Which biaxial strain in the (0001) plane gives Si6GeSn5 (P3m1) a mean nearest-neighbour distance of 2.473 Å, within 0.001 Å? Runs with PBEsol in CP2K settle the question. Calculations are available only at the following settings: -3, -2, -1 and 0 %.

The first run, at -2 %, gives 2.482 Å.

It is known that stretching a crystal usually moves its atoms apart. As the value is too high, the search moves to -3 % and obtains 2.473 Å. The value falls inside the tolerance around the target, 2.473 Å, and the search ends.